Which biaxial strain in its plane yields a minimum direct gap of 0.73 eV (within 0.01 eV) for Ge2TeSe (single layer)? We answer with rev-vdW-DF2 calculations in Quantum ESPRESSO 7.5. Only 0, +0.5, +1 and +2 % are available as settings for the runs.

A first run at 0 % returns 0.71 eV.

The run at the extreme setting returns a value below the target. This leaves settings on one side only, and the next candidate there is +0.5 %. It yields 0.73 eV.

This matches the target 0.73 eV within the tolerance, so no further run is needed. The search uses two runs.